**NbMo (CsCl type): strain along [110] under uniaxial stress required for a given density**

Calculations with PBEsol in VASP are used to find the strain along [110] under uniaxial stress at which the density of NbMo (CsCl type) equals 9.655 g/cm³ to within 0.004 g/cm³. Only -3, -2, -1 and 0 % are available as settings for the runs.

A first run at 0 % gives a value of 9.626 g/cm³. The result so far is too low, and stretching a crystal usually lowers its density. On that basis the search continues with -1 %, which returns 9.655 g/cm³. The search ends here, since the result is close enough to the target. Total: two runs.